This entry tracks a search for the biaxial strain in the (001) plane that brings the strain normal to the plane of CsPbF3 (cubic perovskite) to -0.244 %, within 0.060 %, using LDA calculations in SIESTA. Calculations are available only at the following settings: -1.5, -0.75, +0.75 and +1.5 %.

The first run, at -0.75 %, gives 0.305 %. The value so far is too high. Since a crystal that is stretched in a plane usually gets thinner across it, the next setting to try is +0.75 %, which gives -0.281 %.

That is close enough to the target of -0.244 %, and the search ends. By interpolation between the runs, the value would equal -0.244 % at roughly +0.655 %.